**Finding a crystal with the wanted change in volume per atom among aluminium-doped crystals that contain oxygen**

The question was which of 8 aluminium-doped crystals that contain oxygen had a change in volume per atom of −1.4 %, within 0.1 %. I calculated the change in volume per atom for one candidate at a time with r2SCAN in the unnamed code. Values of distance to the site's neighbours for all candidates were available from earlier calculations, as follows:

<table>
<tr><th>candidate</th><th>crystal structure</th><th>defect</th><th>mean distance to neighbours (Å)</th></tr>
<tr><td>MgZnO2</td><td>P3m1</td><td>Al-doped, cell of 48 atoms</td><td>1.79</td></tr>
<tr><td>Zn2In2CdO6</td><td>R3m</td><td>Al-doped, cell of 44 atoms</td><td>1.81</td></tr>
<tr><td>Zn3CdO4</td><td>Pm</td><td>Al-doped, −1.5% biaxial strain in the (001) plane, cell of 32 atoms</td><td>1.79</td></tr>
<tr><td>YScSi2O7</td><td>C2</td><td>Al-doped, cell of 33 atoms</td><td>1.75</td></tr>
<tr><td>MnNiHO3</td><td>Cmc2_1</td><td>Al-doped, cell of 24 atoms</td><td>1.87</td></tr>
<tr><td>ZrTiPb2O6</td><td>P4mm</td><td>Al-doped, cell of 30 atoms</td><td>1.81</td></tr>
<tr><td>ZrHfTi2O8</td><td>Cm</td><td>Al-doped, cell of 36 atoms</td><td>1.92</td></tr>
<tr><td>TiIrO4</td><td>Cmmm</td><td>Al-doped, cell of 24 atoms</td><td>1.91</td></tr>
</table>

Among aluminium-doped crystals that contain oxygen, earlier results showed distance to the site's neighbours and change in volume per atom mostly moving in opposite directions: a larger distance to the site's neighbours usually meant a smaller change in volume per atom. This guided the choice. First I calculated Al-doped TiIrO4. Its change in volume per atom was −2.3 %. That was too low, so I took a crystal with a smaller distance to the site's neighbours next: Al-doped MnNiHO3, with a distance to the site's neighbours of 1.87 Å. It gave −1.4 %. That matched the target of −1.4 % within the tolerance, which made this crystal the answer.